**Matching the mean nearest-neighbour distance of BP (zinc blende) to a target by changing the strain along [111] under uniaxial stress**

This section finds the strain along [111] under uniaxial stress that gives BP (zinc blende) a mean nearest-neighbour distance of 1.924 Å. The tolerance is 0.002 Å. MACE-MPA-0 calculations in MACE are used. Calculations can be done at -3, -2, -1 and 0 % only.

At 0 %, the first run gives 1.961 Å. The last result is too high, and stretching a crystal usually moves its atoms apart. The next setting is -2 %. It yields 1.934 Å. Drawing a straight line through the last two results gives about -2.7 %. At -3 %, the nearest setting, the result is 1.923 Å. This lies within the tolerance. The search stops here, after three runs.